Which biaxial strain in the (001) plane brings the density of InBP2 (P-4m2) to 4.274 g/cm³, within 0.010 g/cm³? PBE calculations in Quantum ESPRESSO give the answer. The only available settings are 0, +1, +2 and +3 %.

First run at 0 %: 4.312 g/cm³. The current result is too high. This points to +1 %, because stretching a crystal usually lowers its density, and the run at +1 % gives 4.254 g/cm³. Between the neighbouring settings 0 % and +1 % the result crosses the target 4.274 g/cm³, yet both miss the tolerance. +1 % is the closest, at 4.254 g/cm³, and a straight line between the two results meets the target at roughly +0.7 %.